For Si3N4 (P31c), which biaxial strain in the (0001) plane brings the minimum direct gap to 4.295 eV, give or take 0.020 eV? We find out by running LDA in VASP. Calculations can be done at 0, +0.8, +1.6 and +2.4 % and at no other settings.

We start at 0 % and get 4.620 eV.

We started at the edge of the range and landed too high. From here the search can only go one way, so we try +0.8 %. This gives 4.461 eV.

Going by a straight line through the two latest runs, the target sits at about +1.64 %. We run at +1.6 % and obtain 4.302 eV.

This lands close enough to 4.295 eV, and we stop.

The table below lists all the runs described above, in the order they were made.

| strain (%) | minimum direct gap (eV) |
|---|---|
| 0 | 4.620 |
| 0.8 | 4.461 |
| 1.6 | 4.302 |